Which of the 10 point defects in crystals that contain tantalum has a substitution energy of 4.12 eV, within 0.30 eV? To answer this, candidates were calculated one after another with r2SCAN in VASP. Prior calculations have established the change in volume per atom of all the candidates, and we summarise them as follows.

```
candidate,crystal structure,defect,change in volume (%)
TaN,WC type,"Hf-doped, cell of 36 atoms",0.51
TaNbC2,R-3m,"W-doped, cell of 32 atoms",-0.47
Ta4N5,I4/m,"P-doped, cell of 36 atoms",2.88
TaNb3P4,C2,"O-doped, cell of 32 atoms",-1.76
ScTaSiGeO8,I-4m2,"Zr-doped, cell of 48 atoms",1.41
LiTaO3,R3c,"Mg-doped, cell of 40 atoms",1.08
TaNb2VN4,Pmm2,"Pb-doped, cell of 32 atoms",2.63
TaAlO4,Cmmm,"Zn-doped, cell of 24 atoms",2.52
TaNbAl12Mo2,Pmmm,"V-doped, cell of 32 atoms",-0.36
TiTaWN3,P3m1,"O-doped, cell of 24 atoms",0.37
```

Earlier data for point defects in crystals that contain tantalum suggest that the change in volume per atom and the substitution energy vary together: where the change in volume per atom is larger, the substitution energy is mostly higher as well. The choice of candidates followed this pattern.

1. O-doped TiTaWN3 was calculated first, with a substitution energy of -0.06 eV.
2. Since the value was too low, Pb-doped TaNb2VN4 was calculated next, its change in volume per atom of 2.63 % being larger. The result was 7.90 eV.
3. Linear estimation from the two most recent results points to a change in volume per atom of about 1.56 %. Among the remaining crystals, Zr-doped ScTaSiGeO8, with 1.41 %, is closest and gave 0.50 eV.
4. A straight line through the last two results places the target at a change in volume per atom of about 2.01 %. Of the remaining candidates, Zn-doped TaAlO4 (2.52 %) comes closest, and it gave 6.05 eV.

The search was therefore concluded without a match. The results, taken together with the guiding rule, place the change in volume per atom of the sought crystal between 1.41 % and 2.52 %, whereas no remaining candidate lies in that interval. Of the crystals examined, Zn-doped TaAlO4 came nearest, with 6.05 eV.